Screening of crystals of space group C2/m that contain sulfur for a wanted minimum direct gap

Among 13 crystals of space group C2/m that contain sulfur, one with a minimum direct gap of 0.79 eV, within 0.10 eV, is sought. The minimum direct gap is calculated for one candidate after another with r2SCAN in the unnamed plane-wave code.

Values of the mean atomic mass are known for all candidates and are summarised below.

| candidate | mean atomic mass (u) |
|---|---|
| YS2 | 51.0 |
| Ba5SeS4 | 89.4 |
| Mg5CdS6 | 35.5 |
| Cd4PbS5 | 81.7 |
| Pb2SO5 | 65.8 |
| PbSbS2Br | 94.6 |
| Cd3Se2S | 87.9 |
| CdPb5S6 | 111.7 |
| CdSbS2Br | 75.6 |
| Pb7SeS6 | 123.0 |
| CsNa3S2 | 44.3 |
| Mg5SeS4 | 32.9 |
| CsCu3S2 | 64.6 |

Among crystals of space group C2/m that contain sulfur, a smaller minimum direct gap is mostly seen where the mean atomic mass is higher, according to earlier results. This guides the selection.

1. The first candidate is Mg5SeS4, for which a minimum direct gap of 3.22 eV is obtained.
2. As the value is too high, Ba5SeS4 is calculated next, its mean atomic mass being higher at 89.4 u. The result is 2.63 eV.
3. Too high a value is obtained, so the search moves to a higher mean atomic mass. For Pb7SeS6, with 123.0 u, the result is 0.68 eV.
4. A mean atomic mass of about 121.1 u is estimated for the target by a straight line through the last two points. CdPb5S6, with 111.7 u, comes nearest and yields 1.21 eV.

The search was stopped after four runs. A mean atomic mass between 111.7 u and 123.0 u is indicated for the wanted crystal, but none of the remaining candidates lies in that interval. The nearest value, 0.68 eV, was found for Pb7SeS6.